## Finding the biaxial strain in the (0001) plane that gives Sc2AlInO6 (R3) a desired minimum direct gap

The aim here is to find the biaxial strain in the (0001) plane at which Sc2AlInO6 (R3) has a minimum direct gap of 5.45 eV to within 0.02 eV. We address this with HSE06 in VASP 6.6.1. We used structures that had previously been relaxed with LDA. Runs are available at 0, +0.5, +1 and +1.5 % and at no other settings.

The first run, at +1.5 %, gives 5.20 eV.

Because the first run was already at a limit of the range and came out too low, the remaining choices all fall on one side. +0.5 % was next in line and produced 5.44 eV.

This is within the tolerance of the target value, so the search ends here after two runs.